So for ZnSnSb2 (I-42d), we're looking for the share of Sb replaced by P where the lattice parameter b comes out at 8.6432 Å, within 0.0500 Å. The runs are PBEsol, done in VASP 6.6.1. We can't pick any setting we like. We can run at 0, 25, 50, 87.5 and 100 %, and only there.

The first run is at 100 %, and it gives 7.9595 Å.

Too low at the extreme setting. So we can drop that end and look only the other way. 50 % is next. The result is 8.4315 Å.

Put a straight line through those two points. The target sits at roughly 28 %. We run 25 %, the nearest setting, and get 8.6604 Å.

That is within the tolerance. We stop here.